Computational screening of crystals of space group R-3m by lattice thermal conductivity at 300 K

Which of 9 crystals of space group R-3m has a lattice thermal conductivity at 300 K of 11.66 W/(m K), within 1.00 W/(m K)? We calculate lattice thermal conductivity at 300 K for one candidate at a time, at the PBEsol level with VASP.

Earlier calculations give the Debye temperature of each candidate, as listed below.

```
candidate   elastic Debye temperature (K)
NaTlO2                                321
Zr3Ge3N8                              519
YTlSe2                                215
RbLaSe2                               210
Sr2AsBr                               217
CuRhO2                                378
InCuO2                                336
GaIn3Cd2O8                            374
NaScO2                                668
```

The choice of candidates relies on a trend from earlier results for crystals of space group R-3m: a higher Debye temperature mostly goes with a higher lattice thermal conductivity at 300 K.

First in line is Sr2AsBr, with a lattice thermal conductivity at 300 K of 1.61 W/(m K). A higher Debye temperature is needed, and NaTlO2 (321 K) is calculated next, returning 5.39 W/(m K). A straight line through the last two results puts the target at a Debye temperature of about 494 K. Closest among those left is Zr3Ge3N8 (519 K), which gives 5.61 W/(m K). Since the value is too low, NaScO2 is tried next, having a higher Debye temperature of 668 K. It yields 11.48 W/(m K). This identifies the crystal sought, which concludes the search.